# Searching crystals that contain antimony for a target maximum zone-centre phonon frequency without LO shift

The target is a maximum zone-centre phonon frequency without LO shift of 540.3 cm⁻¹, within 20.0 cm⁻¹, and the candidates are 11 crystals that contain antimony. Calculations with SevenNet-l3i5+D3(BJ) in SevenNet are run for one candidate after another.

The following table gives the mean nearest-neighbour distance of the candidates, as obtained in earlier calculations.

| candidate | structure | mean nearest-neighbour distance (Å) |
|---|---|---|
| Al4SbAs2P | Amm2 | 2.441 |
| TaSbO5 | P2/m | 1.939 |
| ScPb2SbO6 | Amm2 | 2.099 |
| Al4SbAs3 | Cm | 2.492 |
| InSbTeSe2 | R3m | 2.820 |
| CuSbBr2F2 | Pmn2_1 | 2.238 |
| Sb4Te3Se3 | C2/m | 2.885 |
| AgSbO2 | P4mm | 2.150 |
| Al5SbAs2P2 | Imm2 | 2.430 |
| BiSb3Te4Se2 | Pm | 2.947 |
| K4TaSbO6 | P3 | 2.187 |

Earlier results for crystals that contain antimony show that those with a larger mean nearest-neighbour distance mostly have a lower maximum zone-centre phonon frequency without LO shift. The next candidate is chosen with this in mind. Starting with CuSbBr2F2, the calculated maximum zone-centre phonon frequency without LO shift is 434.6 cm⁻¹. To bring the value up, the next candidate should have a smaller mean nearest-neighbour distance. The choice is AgSbO2, at 2.150 Å, which gives 529.6 cm⁻¹. This crystal is the one that was looked for, so the search ends here.